### Finding the pressure that gives Ga3InSb4 (Amm2) a target density

For Ga3InSb4 (Amm2), we search for the pressure that gives a density of 6.0 g/cm³ within 0.1 g/cm³, using r2SCAN in VASP. A run is possible at 0, 1, 2 and 4 GPa, and at no setting in between or beyond.

A first run at 1 GPa returns 5.6 g/cm³. The current value is too low, and pressure raises the density. The search therefore continues with 4 GPa, where it finds 5.9 g/cm³. The result is close enough to the target, and no further run is needed.